## Finding the biaxial strain in the (010) plane that gives Co3PtSi4 (Amm2) the volume per atom we want

For Co3PtSi4 (Amm2), we look for the biaxial strain in the (010) plane that brings the volume per atom to 11.83 Å³, within 0.01 Å³. Each run uses PBEsol in VASP. The runs are limited to 0, +0.5, +1 and +1.5 %, and nothing in between.

Running first at 0 %, we get 11.76 Å³.

Right now we are too low. Here the physics helps: stretching a crystal usually gives it more volume. That points us to +0.5 %, which gives 11.79 Å³.

Fitting a straight line to the last two results, we land at roughly +1.17 %. The closest setting is +1 %, and there we get 11.83 Å³.

Close enough: the result sits within the tolerance, so the search ends here.